Using r2SCAN+D4 in VASP, we determine the share of Hg replaced by Mg at which HgTe (zinc blende) attains a mean nearest-neighbour distance of 2.834 Å, to within 0.002 Å. We compute this quantity only at 0, 25, 50, 75 and 100 %.

The search begins at 100 %, which yields 2.787 Å. Because the first run sits at an extreme setting and its value falls short of the target, every remaining candidate lies on one side. The next run uses 50 % and yields 2.796 Å. The last step goes the right way but not far enough, so we continue to 0 %, which gives 2.835 Å. This result lies within the tolerance, and the search ends. Interpolating between the runs places a value of exactly 2.834 Å at about 1.3 %.

We summarize all of these runs below, in the order in which they were made.

| share replaced (%) | mean nearest-neighbour distance (Å) |
|---|---|
| 100 | 2.787 |
| 50 | 2.796 |
| 0 | 2.835 |